## Which biaxial strain in the (100) plane gives MgZn7O8 (Cm) the volume per atom I wanted

I wanted to find the biaxial strain in the (100) plane at which MgZn7O8 (Cm) has a volume per atom of 11.54 Å³, give or take 0.01 Å³, and used PET-OMAD-S+D3(BJ) in UPET to get there. The only settings I can do runs at are -1.6, -0.8, 0, +0.8 and +1.6 %.

At +1.6 % the first calculation gives 11.73 Å³. The current value is too high. I went to 0 % because stretching a crystal usually gives it more volume, and that run returned 11.61 Å³. Fitting a straight line to the last two points puts the target near −0.93 %, so I ran the closest available setting, −0.8 %, and got 11.54 Å³. That meets the target within the tolerance, after three runs.